# Candidate crystals of space group R-3 that contain oxygen for a prescribed density

We seek a crystal with a density of 4.99 g/cm³, within 0.20 g/cm³, among 16 crystals of space group R-3 that contain oxygen. Each candidate is calculated in turn with PET-OMat-S, using UPET.

The mean atomic mass of each candidate needs no new calculation. It is given in the table below.

| candidate | mean atomic mass (u) |
|---|---|
| CaCrB2O6 | 21 |
| AgBiO3 | 73 |
| Ba2Zr2Ge3O12 | 46 |
| Li8WO6 | 22 |
| BaTiB2O6 | 30 |
| Ba2Zr2Hf3O12 | 62 |
| LaFe2BiO6 | 56 |
| TaAg2SbO6 | 61 |
| CdFe2Sb2P6O24 | 30 |
| ZnGeO3 | 37 |
| ZrMnO3 | 39 |
| LiAlC2O6 | 15 |
| TiZnO3 | 32 |
| TiFeO3 | 30 |
| LaTiO3 | 47 |
| Li16Nb2N8O | 16 |

The choice among candidates rests on a trend seen earlier for crystals of space group R-3 that contain oxygen. There, a higher density mostly accompanies a higher mean atomic mass.

1. The first candidate is Li16Nb2N8O. Its density comes out as 2.68 g/cm³.
2. The target lies above this value. The next crystal should have a higher mean atomic mass, and ZrMnO3, at 39 u, is chosen. Its result is 5.09 g/cm³.

With this result the sought crystal is found. The search is complete.